Search among crystals that contain lutetium for a target volume per atom

Target: a volume per atom of 43.1 Å³, within 0.8 Å³. Candidates: 11 crystals that contain lutetium. Method: LDA in VASP, one candidate per run.

Candidates, with their mean atomic mass as already known:

```
candidate           mean atomic mass (u)
LuPd3B (Pm-3m)                    101.01
LiLu (Imma)                        90.95
LuBe (CsCl type)                   91.99
NaLu (P4/mmm)                      98.98
LuY (P4/mmm)                      131.94
Ba3Lu (Cu3Au type)                146.74
LuC2 (I4/mmm)                      66.33
Na3Lu (Cu3Au type)                 60.98
LuSi2 (P6/mmm)                     77.05
LuH2 (P6/mmm)                      59.00
LuH2 (fluorite)                    59.00
```

Among crystals that contain lutetium, a higher mean atomic mass has mostly gone with a larger volume per atom in earlier results. The search uses this as a guide. Run 1: LuY, with a volume per atom of 27.4 Å³. The result falls short of the target. Next comes Ba3Lu, whose mean atomic mass is higher at 146.74 u. Result: 43.6 Å³. This matches 43.1 Å³ within the tolerance. The search ends here.